This search looked for the biaxial strain in the (001) plane that brought the phonon-limited hole mobility at 300 K of AlInAs2 (P-4m2) to 210.9 cm²/(V s), within 9.0 cm²/(V s), using PBEsol calculations in Quantum ESPRESSO. Mobilities combine HSE06 bands (VASP) with GGA electron–phonon couplings (Quantum ESPRESSO). Runs were possible only at 0, +0.75, +1.5 and +2.25 %.

The starting point was +2.25 %, where the value came out as 144.0 cm²/(V s). Because the first run had already used an extreme setting and its value was too low, the search could only move in one direction. The next run used +0.75 %, which gave 272.6 cm²/(V s). From the last two runs, a linear estimate placed the target near +1.47 %. The closest setting that could be used was +1.5 %, where the value was 207.9 cm²/(V s). This met the target within the tolerance. In all, three runs were made.

The runs described above are collected in the table below, in the order in which they were performed.

```json
[
  {"strain (%)": 2.25, "hole mobility at 300 K (cm²/(V s))": 144.0},
  {"strain (%)": 0.75, "hole mobility at 300 K (cm²/(V s))": 272.6},
  {"strain (%)": 1.5, "hole mobility at 300 K (cm²/(V s))": 207.9}
]
```